Which of 10 crystals that contain lithium has a static permittivity of 5.65, within 0.90? We calculate static permittivity for one candidate at a time, at the PBEsol level with VASP 6.6.1.

For each candidate, the band gap from earlier calculations is shown below.

| candidate | band gap (eV) |
|---|---|
| LiYO2 (I4_1/amd) | 4.312 |
| LiNbO3 (C2/c) | 3.627 |
| Li2Te (antifluorite) | 2.336 |
| LiInSe2 (Pna2_1) | 1.653 |
| Li3NbO4 (I-42m) | 5.311 |
| Li3PO4 (I-42m) | 5.925 |
| LiS3I (P6_3) | 1.739 |
| Li4H8BrCl3O4 (Pm) | 5.079 |
| Li2MgC2O6 (R-3) | 4.462 |
| Li4SiO4 (Cmcm) | 5.333 |

For crystals that contain lithium, earlier results show that a larger band gap mostly goes with a lower static permittivity. This trend guides the choice of the next candidate. For Li2Te, the first candidate, the calculated static permittivity is 8.27. A larger band gap is needed, and LiNbO3 (3.627 eV) is calculated next, returning 20.14. This departure for LiNbO3 shows that band gap does not fully determine the outcome. We continue with the remaining candidates. Next is Li4H8BrCl3O4, whose band gap of 5.079 eV is larger. Its result is 9.66. A straight line through the last two results puts the target at a band gap of about 5.635 eV. Closest among those left is Li3PO4 (5.925 eV), which gives 5.54. This identifies the crystal sought, which concludes the search.